## Tuning the density of BaAl4PbTe8 (P422) by biaxial strain in the (001) plane

The aim is to find the biaxial strain in the (001) plane that brings the density of BaAl4PbTe8 (P422) to 4.80 g/cm³ within 0.02 g/cm³, using SevenNet-l3i5 calculations performed in SevenNet. The available runs are restricted to the settings -3, -1.5, 0, +1.5 and +3 %.

Starting at 0 %, the calculation returns 5.02 g/cm³. As the current value is too high and stretching a crystal usually lowers its density, the search moves to +1.5 %. The result there is 4.91 g/cm³. The last two results, joined by a straight line, reach the target at roughly +3.0 %. At +3 %, the nearest available setting, the result is 4.81 g/cm³. This meets the target: at +3 %, the result is 4.81 g/cm³.